# Target maximum atomic spin moment search across films with (11-20) faces

We go through 14 films with (11-20) faces one at a time, computing the maximum atomic spin moment with PBE in VASP, until one lands within 0.20 μB of 2.97 μB.

For each candidate, the mean nearest-neighbour distance is already known from earlier calculations. The table collects these values.

```
candidate         crystal structure                    film  mean nearest-neighbour distance (Å)
MnTe(11-20)               NiAs type                   4.2 Å                               2.7761
FeNi2Pt(11-20)                P-6m2                   5.3 Å                               2.4661
PrHg2(11-20)                 P6/mmm                   5.1 Å                               3.2696
TiNbN2(11-20)                 P-6m2                   5.9 Å                               2.0514
CrSb(11-20)               NiAs type                   8.0 Å                               2.6944
MnZnTeO(11-20)                 P3m1                   5.9 Å                               2.1174
MnCdSe2(11-20)                  R3m                   6.4 Å                               2.5309
NiAg(11-20)                 WC type                   5.5 Å                               2.4854
Hf3V2W5C5(11-20)                  –   8 Å, V at the surface                               2.0931
Co2Ir(11-20)              CdI2 type                   6.6 Å                               2.4218
CoNi2(11-20)                      –  8 Å, Co at the surface                               2.3848
FePd(11-20)                 WC type                   6.8 Å                               2.5373
MgNiO2(11-20)                  R-3m                   7.5 Å                               2.0316
CoAg(11-20)                    R-3m                   9.5 Å                               2.5262
```

Among films with (11-20) faces, a larger mean nearest-neighbour distance mostly goes with a larger maximum atomic spin moment, according to earlier results. The search uses this to pick candidates.

Co2Ir(11-20) goes first, with a maximum atomic spin moment of 1.90 μB. The result lies below the target. Next is CrSb(11-20), whose mean nearest-neighbour distance is larger (2.6944 Å), and it yields 3.31 μB. Linear estimate: a mean nearest-neighbour distance of about 2.6287 Å. Nearest remaining candidate: FePd(11-20) (2.5373 Å). Result: 3.09 μB. The result meets the target of 2.97 μB, so this crystal is the answer.